Finding the biaxial strain in the (001) plane that gives MoTe2 (P2_1/m) the wanted mean nearest-neighbour distance

This section looks for the biaxial strain in the (001) plane that brings the mean nearest-neighbour distance of MoTe2 (P2_1/m) to 2.738 Å within 0.001 Å. Each run is a PBE+D3(BJ) calculation in VASP. The settings we are able to run are 0, +1.5, +3 and +4.5 %, and no others.

Starting at 0 %, we obtain 2.729 Å.

It helps to remember that stretching a crystal usually moves its atoms apart. Our value is too low, so +1.5 % is the next setting on the right side, and it gives 2.732 Å.

A linear estimate from the last two runs points to about +4.5 %. We take +4.5 %, the closest available setting, and get 2.739 Å.

That falls within the tolerance, so the search is finished.